Selection of crystals of four elements by band gap

Question: which of 11 crystals of four elements has a band gap of 3.270 eV, within 0.100 eV? Method: LDA in SIESTA, one candidate per run. PBEsol was used for the preceding structure relaxation. For all candidates, the mean atomic mass is known in advance. It is listed here.

| candidate | structure | mean atomic mass (u) |
|---|---|---|
| Ba2TiMoS6 | P-3m1 | 61.08 |
| MgZnSi2N4 | Pc | 25.24 |
| MgCr4NiO8 | F-43m | 29.93 |
| TaW3Si3Ge | Pmm2 | 111.17 |
| Sc2GaInN4 | P2_1/m | 41.31 |
| Ba2TiNbO6 | P4/mmm | 51.14 |
| Cu10Hg2Sb4S13 | I-42m | 66.91 |
| Mg2SiGeO6 | Cm | 24.53 |
| K3TaNb2O9 | Cmmm | 41.87 |
| TaFePb2O6 | Pmna | 74.72 |
| Mg2ScTaO6 | Pmm2 | 37.05 |

The choice is guided by earlier results for crystals of four elements. In these, a higher mean atomic mass mostly comes with a smaller band gap.

The first candidate is Ba2TiMoS6. Its band gap comes out at 0.000 eV. The value falls short. Moving to a lower mean atomic mass, the next candidate is Mg2SiGeO6 (24.53 u). It gives 3.224 eV. This crystal is the one sought. The search ends.